Question: at which share of As replaced by Sb does the volume per atom of GaAs (zinc blende) reach 28.598 Å³, within 0.300 Å³? I answer it with PBEsol calculations in VASP 6.6.1. Runs are possible at 0, 25, 50, 75 and 100 % only, so I have to work with those points.

I start at 25 %, which gives 24.119 Å³. That is too low, and one run does not tell me which way to move, so I try 0 % next. It gives 22.678 Å³.

Wrong direction. Next run at 50 %, on the other side: 25.566 Å³. The step went the right way but fell short. At 100 %, further on, I get 28.558 Å³. This is close enough to 28.598 Å³, and the search ends.